## Tuning the density of WMo2Si6 (C222) by strain along [001] under uniaxial stress

Using UPET 0.3.1 with PET-OMAD-S+D3(BJ), we searched for the strain along [001] under uniaxial stress that brought the density of WMo2Si6 (C222) to 7.908 g/cm³, within a tolerance of 0.004 g/cm³. Only the settings -2.4, -1.6, -0.8 and 0 % were available for the calculations.

A first calculation was performed at 0 % and yielded 7.826 g/cm³.

The value obtained so far was too low. Since stretching a crystal usually lowers its density, the search moved to −1.6 %, which gave 7.882 g/cm³.

A linear estimate based on the last two runs gave about −2.34 %, and the next calculation was made at the nearest setting, −2.4 %. It gave 7.909 g/cm³.

This value fell within the tolerance, so the search was concluded after three runs.

For reference, the complete set of runs is tabulated below in the order of execution.

| strain (%) | density (g/cm³) |
|---|---|
| 0 | 7.826 |
| −1.6 | 7.882 |
| −2.4 | 7.909 |